This entry determines, by calculations with PBE in VASP, the pressure that brings the volume per atom of FeCoNiPt (Pmmm) to 12.085 Å³ within 0.020 Å³. Results can be obtained at 0, 1.5, 3, 4.5 and 6 GPa and at no other setting.

A first run at 3 GPa gives 12.259 Å³.

Given that pressure lowers the volume per atom, a value that is too high points towards 4.5 GPa. The run at that setting gives 12.176 Å³.

From the last two runs, a linear estimate puts the target at about 6.1 GPa. At 6 GPa, the nearest setting to this, the result is 12.097 Å³.

That result lies within the tolerance, and the search is complete.